Using SCAN in GPAW, runs on W2MoTe2Se3S (single layer) are made at several values of biaxial strain in its plane until the band gap comes to 1.29 eV, within 0.01 eV. The crystal structures were relaxed beforehand with PBE. The accessible settings are limited to -1.5, -0.75, 0 and +1.5 %, and the answer is therefore confined to these values.

The initial run at 0 % returned 1.44 eV. As the value is too high and the direction is not yet known, a second point was calculated at −0.75 %. The result was 1.50 eV. The last two results, joined by a straight line, indicate roughly +1.87 %. At +1.5 %, the closest setting, the result was 1.29 eV. The result agrees with the target of 1.29 eV within the tolerance, so no further runs are needed. The search took three runs.